# Screening films that contain selenium for a chosen value of electron affinity

The question is which of 9 films that contain selenium has an electron affinity of 2.753 eV to within 0.040 eV. The electron affinity is obtained candidate by candidate from PBEsol calculations in GPAW. For reference, the table lists the band gap of each candidate, taken from earlier calculations.

<table>
<tr><th>candidate</th><th>crystal structure</th><th>film</th><th>band gap (eV)</th></tr>
<tr><td>ScBSe3(100)</td><td>I-4m2</td><td>3.6 Å</td><td>0.4</td></tr>
<tr><td>MgHgTeSe(11-20)</td><td>P3m1</td><td>6.7 Å</td><td>1.6</td></tr>
<tr><td>HfTiSe4(110)</td><td>I4_1/amd</td><td>9.3 Å</td><td>0.8</td></tr>
<tr><td>ZnCdSe2(010)</td><td>Pmc2_1</td><td>7.2 Å</td><td>1.6</td></tr>
<tr><td>Zn2HgSeS2(100)</td><td>Imm2</td><td>7.9 Å</td><td>1.5</td></tr>
<tr><td>Te8Se(100)</td><td>C2</td><td>7.4 Å</td><td>0.8</td></tr>
<tr><td>Zn3TeSe2(10-10)</td><td>–</td><td>10 Å, Te at the surface</td><td>1.1</td></tr>
<tr><td>NaBiSeS(11-20)</td><td>R3m</td><td>4.1 Å</td><td>2.1</td></tr>
<tr><td>YHSe(11-20)</td><td>P-6m2</td><td>3.8 Å</td><td>0.9</td></tr>
</table>

Earlier results for films that contain selenium show that those with a larger band gap mostly have a smaller electron affinity, and we use this to guide the choice of the next candidate. The search starts with Te8Se(100), for which the result is 4.096 eV. Since the result is above the target, we turn to a crystal with a larger band gap, namely MgHgTeSe(11-20) (1.6 eV). It gives 4.126 eV. Contrary to the rule of thumb, MgHgTeSe(11-20) takes us further from the target. The band gap evidently does not decide everything, and we go on from here. Since the result is above the target, we turn to a crystal with a larger band gap, namely NaBiSeS(11-20) (2.1 eV). It gives 2.753 eV. That is the answer: NaBiSeS(11-20), with a value of 2.753 eV, meets the target of 2.753 eV, found after three runs.